**Choosing the strain along [010] under uniaxial stress that gives Fe2Ni2Pd3Pt (Amm2) a wanted density**

This search concerns Fe2Ni2Pd3Pt (Amm2) and its density. The target is 11.353 g/cm³, with a tolerance of 0.008 g/cm³. The setting to vary is the strain along [010] under uniaxial stress, and the runs use PET-OMat-S in UPET. Runs can be carried out at 0, +1.2, +2.4 and +3.6 % and at no other settings.

The first setting tried is +1.2 %. The calculation gives 11.335 g/cm³.

At this point the value is too low. The relevant fact is that stretching a crystal usually lowers its density. This points to 0 % as the next setting. The run gives 11.373 g/cm³.

No available setting meets the target. The results for 0 % and +1.2 % lie on either side of 11.353 g/cm³. Both miss the tolerance. The closest is +1.2 %, which gives 11.335 g/cm³. Straight-line interpolation puts the target at about +0.6 %.